## Screening films with (100) faces for a target band gap

Target: a band gap of 1.37 eV, within 0.10 eV. Candidates: 10 films with (100) faces. Method: PBE+D3(BJ) in CP2K, one candidate at a time.

For each candidate, the mean nearest-neighbour distance is known from earlier calculations. The table shows these values.

```
candidate        crystal structure    film  mean nearest-neighbour distance (Å)
SnO2(100)                   rutile   9.7 Å                               2.0651
SrSi(100)                     Cmcm   4.8 Å                               2.7590
GeO2(100)                   rutile   6.6 Å                               1.8743
Zn3SO2(100)                   Imm2   3.5 Å                               1.9588
CaAg(100)                     Cmcm   6.2 Å                               2.9932
GeSnO4(100)                P-42_1m   9.2 Å                               1.9197
CsGaS2(100)                   C2/c  10.7 Å                               2.5821
In5SbAs2P2(100)               Imm2   8.7 Å                               2.6130
LaBiSe2O(100)               P4/nmm   8.2 Å                               2.5409
AlInO3(100)                   C2/m  12.8 Å                               1.8545
```

In earlier results for films with (100) faces, the mean nearest-neighbour distance and the band gap mostly move in opposite directions. A larger mean nearest-neighbour distance points to a smaller band gap. This guides the search. First we calculate CaAg(100). The band gap is 0.00 eV. This is too low. So a crystal with a smaller mean nearest-neighbour distance is next: LaBiSe2O(100), with 2.5409 Å. It gives 0.69 eV. A straight line through the last two results points to a mean nearest-neighbour distance of about 2.0952 Å. So SnO2(100), with 2.0651 Å, is next. This gives 1.21 eV. The last two results give a linear estimate: a mean nearest-neighbour distance of about 1.9187 Å. Of the candidates left, GeSnO4(100) is closest, at 1.9197 Å. It gives 1.30 eV. This crystal meets the target of 1.37 eV. The search ends here.